**Screening crystals that contain germanium for a specified effective hole mass**

Of 8 crystals that contain germanium, which reaches an effective hole mass of 1.59 mₑ, within 0.07 mₑ? Calculations with vdW-DF-cx in VASP answer this, one candidate at a time. Geometries come from a prior relaxation with PBE. The band gap of each candidate, known from earlier calculations, is listed below.

| candidate | band gap (eV) |
|---|---|
| MgGeO2 (C2/m) | 2.4 |
| Hf3Si2Ge2SnO16 (Pmm2) | 1.6 |
| Si9Ge (I-4m2) | 0.5 |
| HfSi2Ge2Sn3O16 (Pmm2) | 1.5 |
| Si2Ge (Cm) | 0.4 |
| Mg2TiGeO6 (R3) | 3.1 |
| Mg2SiGeO6 (R3) | 4.5 |
| Mg2GeSnO6 (R3) | 3.0 |

For crystals that contain germanium, earlier results link a larger band gap to a larger effective hole mass in most cases. The choice follows this rule. The first candidate is HfSi2Ge2Sn3O16, with an effective hole mass of 1.49 mₑ. The value falls short of the target, so the next candidate has a larger band gap. Hf3Si2Ge2SnO16, at 1.6 eV, gives 1.64 mₑ. This meets the target within the tolerance, so the search ends here with this crystal.